## Finding the strain along [110] under uniaxial stress that gives CdCu2SiTe4 (I-42m) its wanted volume per atom

This search asks at which strain along [110] under uniaxial stress CdCu2SiTe4 (I-42m) reaches a volume per atom of 27.579 Å³, within 0.010 Å³. Quantum ESPRESSO with PBEsol supplies the values. Only the settings 0, +0.8, +1.6 and +2.4 % are available for a run, and the search stays within them.

The search begins at 0 %, which gives 27.409 Å³. The current result is too low. Since stretching a crystal usually gives it more volume, the next run moves to +0.8 %, which gives 27.470 Å³.

A straight line through the last two runs reaches the target at about +2.23 %. The nearest available setting is +2.4 %, and it gives 27.696 Å³. A linear estimate gives about +1.57 %. Since +1.6 % is the nearest available setting, we run it and get 27.578 Å³. With this value inside the tolerance, no further run is needed.